The Drude plasma energy of Ti (hcp) depends on the biaxial strain in the (0001) plane, and the task is to find the setting at which it equals 3.802 eV within 0.005 eV. All calculations use r2SCAN in the unnamed plane-wave code. Runs can be carried out only at -2.4, -1.6, -0.8 and 0 %, so the answer has to be found among these settings.

At 0 %, the first run gives a value of 3.902 eV. The search began at one of the two extreme settings, and the value obtained there was too high. This leaves only the settings on a single side as options, and -1.6 % was run next. It gave 3.842 eV. By a linear estimate from the two most recent runs, the target lies at about -2.67 %. The calculation at the nearest available setting, -2.4 %, gives 3.800 eV. With this result the target of 3.802 eV is met within the tolerance, and the search ends.